The aim here is to find the strain along [010] under uniaxial stress for which ZrTaGe2 (Pmm2) has a Fermi velocity of 5.490 ×10⁵ m/s, to within 0.040 ×10⁵ m/s. Calculations were carried out with VASP at the PBEsol level. Runs are available at -2.4, -1.6, -0.8 and 0 % and at no other settings.

The first run, at -0.8 %, gives 5.305 ×10⁵ m/s. As the result lies below the target and one point alone does not show which way to proceed, we tried 0 % next, obtaining 5.516 ×10⁵ m/s. This lies within the tolerance, and the search ends here. An interpolation of the results places the exact target of 5.490 ×10⁵ m/s at about -0.099 %.